A search by band gap among crystals that contain germanium

We search 9 crystals that contain germanium for a band gap of 6.352 eV, within 0.200 eV. The calculations use HSE06 in VASP. One candidate is done at a time. Before these calculations, the structures were relaxed with LDA. Candidates and their known mean atomic mass:

```
candidate,structure,mean atomic mass (u)
GeO2,Fd-3m,34.9
Cs2Ge2Br3Cl3,Cm,75.7
SiGeO4,Pmma,27.5
Zn2SiGeN4,Pc,35.9
Si3GeO8,C2,23.7
GeO2,rutile,34.9
GePbO4,Pmn2_1,57.3
Ge2SiN4,Pm,32.8
Ba6GeSnO2,P4/mmm,104.7
```

Earlier results for crystals that contain germanium show a trend. Those with a higher mean atomic mass mostly have a smaller band gap. This guides the choice.

The first candidate is Ba6GeSnO2. Its band gap comes out at 0.000 eV. The result is below the target. So the next pick is Zn2SiGeN4, with a lower mean atomic mass of 35.9 u. It gives 4.356 eV. Too low. Next comes a crystal with a lower mean atomic mass, Si3GeO8 (23.7 u). Result: 6.939 eV. Draw a straight line through the last two results. The target falls at a mean atomic mass of roughly 26.5 u. Next: SiGeO4, with 27.5 u. It gives 6.217 eV. The tolerance is met, so this is the crystal we wanted.